Target mean nearest-neighbour distance of SiGeSn2 (P3m1): determination of the pressure

Calculations with PBE in CP2K determine the pressure at which the mean nearest-neighbour distance of SiGeSn2 (P3m1) comes to 2.5893 Å, within 0.0030 Å. The accessible settings are limited to 0, 1.5, 3 and 4.5 GPa.

The first run, at 0 GPa, gives 2.6556 Å. Because pressure usually brings the atoms closer together, a value that is too high calls for a move to 1.5 GPa. That setting gives 2.6302 Å. A linear estimate from the last two runs puts the target near 3.9 GPa. The closest setting available is 4.5 GPa, which gives 2.5885 Å. The target 2.5893 Å is met within the tolerance, which ends the search after three runs.